This section follows a search for the biaxial strain in the (001) plane at which the density of TaAlO4 (Pbcn) equals 7.45 g/cm³ within 0.01 g/cm³, using PBEsol in VASP 6.6.1. Runs exist for -1, -0.5, 0, +0.5 and +1 % and for no other settings, so the question has to be answered on this grid.

We start at 0 % and obtain 7.50 g/cm³. As stretching a crystal usually lowers its density, and the present value is too high, the search moves towards +0.5 %. With this setting we obtain 7.45 g/cm³. With this value inside the tolerance, the search is complete after two runs.